Among 10 crystals that contain tellurium, we seek one whose minimum direct gap is 0.884 eV within 0.040 eV, calculating candidates one by one with LDA in CP2K 2026.2. The calculations rest on structures relaxed earlier with r2SCAN+D3(BJ).

The mean atomic mass of each candidate is already known and listed below.

```
candidate	structure	mean atomic mass (u)
InBi2SbTe6	Cm	142.0
Sb4Te4SeS	Cm	110.8
Mo2TeS3	Cm	69.3
Bi2Te3	R-3m	160.2
BiSbTe2Se	Pm	133.0
Sb4Te3Se3	Cm	110.7
BiSbTe2Se	Cm	133.0
Te6H2C7	P-1	56.8
MoTeS	R3m	85.2
In2TeSe	C2/m	109.1
```

The choice is guided by earlier results for crystals that contain tellurium: in these, a higher mean atomic mass mostly comes with a smaller minimum direct gap. BiSbTe2Se (Pm) comes first and gives 0.254 eV. A value that is too low calls for a lower mean atomic mass, so MoTeS, whose mean atomic mass is 85.2 u, is calculated next, giving 1.446 eV. A straight line through the last two results puts the target at a mean atomic mass of about 107.7 u. Of the remaining candidates, In2TeSe comes nearest with 109.1 u and gives 0.559 eV. The results so far, read with the rule that directed the search, narrow the mean atomic mass of the wanted crystal to the range from 85.2 u to 109.1 u. No candidate not yet computed falls within it, so the search ends here after three runs. The best approach to the target of 0.884 eV was 0.559 eV, obtained for In2TeSe.